For KTaO3 (cubic perovskite), the aim is to find the biaxial strain in the (111) plane at which the band gap comes to 3.337 eV within 0.010 eV. Calculations with G0W0@LDA, carried out in ABINIT, settle the matter. All structures had first been relaxed with PBEsol, and the present calculations were carried out on these relaxed structures. The search is confined to the settings 0, +0.8, +1.6 and +2.4 %, since these are the only ones at which a run can be made.

At +0.8 %, the starting point, the result is 3.512 eV. As the result is too high and one run is not enough to tell the direction, we try +2.4 % next, which gives 3.342 eV. This lies within the tolerance, and the search ends here.